Which of 11 crystals of space group R3m that contain chlorine has a band gap of 0.9 eV, within 0.1 eV? We calculate the band gap for one candidate at a time, using rev-vdW-DF2 in Quantum ESPRESSO. The mean atomic mass of each candidate is already known. It is listed below.

| candidate | mean atomic mass (u) |
|---|---|
| Ga2PCl | 51.5 |
| AuBiNCl | 113.9 |
| BaSnPCl | 80.6 |
| PdBrCl | 73.9 |
| InTlGeI3Cl3 | 97.7 |
| ScInAsCl | 67.5 |
| CuBiNCl | 80.5 |
| Tl2GeI3Cl3 | 107.6 |
| AgBiNCl | 91.6 |
| LaAgNCl | 74.1 |
| GaInAsCl | 73.7 |

For crystals of space group R3m that contain chlorine, earlier results show that the mean atomic mass and the band gap mostly move in opposite ways. So a higher mean atomic mass points to a smaller band gap. I chose candidates with this in mind.

1. Our first candidate is ScInAsCl, with a calculated band gap of 1.3 eV.
2. The value is too high, so the next crystal needs a higher mean atomic mass. We try CuBiNCl (80.5 u) and get 0.3 eV.
3. A straight line through the last two results puts the target at a mean atomic mass of about 72.7 u. Of the crystals left, GaInAsCl comes closest, at 73.7 u. It gives 0.9 eV.

That matches the target of 0.9 eV within the tolerance. The search ends with this crystal.